The biaxial strain in the (001) plane required for LiCr2InF8 (I422) to have a density of 4.206 g/cm³, within a tolerance of 0.010 g/cm³, is found through a series of CHGNet 0.3.0 calculations in the chgnet package. Runs can be carried out at -2.4, -1.2, 0, +1.2 and +2.4 %, and at no other setting.

At -2.4 %, the initial run gives 4.345 g/cm³. Physical reasoning fixes the next step. The present value is too high, and stretching a crystal usually lowers its density, so the search continues with 0 %, giving 4.202 g/cm³. With the result inside the tolerance, the search is complete after two runs. An interpolation between the runs gives about -0.07 % for a value of precisely 4.206 g/cm³.